At what pressure does the lattice parameter a of Zr3HfO8 (C2/m) reach 11.7785 Å, within 0.0100 Å? Calculations with PBEsol in SIESTA are used to answer this. Only the settings 0, 4, 8 and 16 GPa may be used for the runs.

The initial run is made at 16 GPa and gives 11.6656 Å. The search has so far produced a value that is too low. Because pressure usually shortens the lattice parameters, it proceeds to 4 GPa, where the result is 11.8466 Å. A straight line through the last two runs reaches the target at about 8.5 GPa. The nearest available setting, 8 GPa, gives 11.7737 Å. That result lies within the tolerance, and the search is complete.

The complete sequence of runs is tabulated below.

<table>
<tr><th>pressure (GPa)</th><th>a (Å)</th></tr>
<tr><td>16</td><td>11.6656</td></tr>
<tr><td>4</td><td>11.8466</td></tr>
<tr><td>8</td><td>11.7737</td></tr>
</table>